# Search for a specific formation energy among crystals of space group Pm-3 that contain platinum

The aim was to find, among 10 crystals of space group Pm-3 that contain platinum, a crystal whose formation energy is -0.27 eV/atom to within 0.03 eV/atom. Each candidate was calculated separately using PBE in VASP.

For each candidate, the volume per atom from earlier calculations is as follows.

\begin{tabular}{lr}
\hline
candidate & volume per atom (Å³) \\
\hline
MgPt6PbO8 & 12.5 \\
Nb6AuPt & 17.6 \\
MgZnPt6O8 & 12.1 \\
CaPt6PbO8 & 12.9 \\
CaMgPt6O8 & 12.3 \\
AlPtMo6 & 15.5 \\
SrCaPt6O8 & 12.8 \\
BaMgPt6O8 & 12.7 \\
PtIrMo6 & 15.6 \\
SrMgPt6O8 & 12.5 \\
\hline
\end{tabular}

As a guide, earlier results for crystals of space group Pm-3 that contain platinum suggest that a larger volume per atom usually goes with a higher formation energy, and candidates are chosen on that basis.

Starting with SrCaPt6O8, the result is -1.07 eV/atom. That is too low, so the next candidate should have a larger volume per atom: Nb6AuPt, at 17.6 Å³. It gave -0.27 eV/atom. This is the crystal in question, and the search ends after two runs.